Dependence of the volume per atom of InAs (wurtzite) on strain along [1-100] under uniaxial stress

The question addressed is at which strain along [1-100] under uniaxial stress the volume per atom of InAs (wurtzite) comes to 29.276 Å³, within 0.030 Å³. It is answered with PBE calculations in GPAW. No settings other than -2, -1, 0, +1 and +2 % can be used for runs.

A first run is made at 0 % and gives 29.406 Å³. Because stretching a crystal usually gives it more volume, and the value so far is too high, the search was moved to −1 %. A value of 29.274 Å³ was found. The tolerance is met, and the search is concluded after two runs. Interpolation between the runs places exactly 29.276 Å³ at about −0.98 %.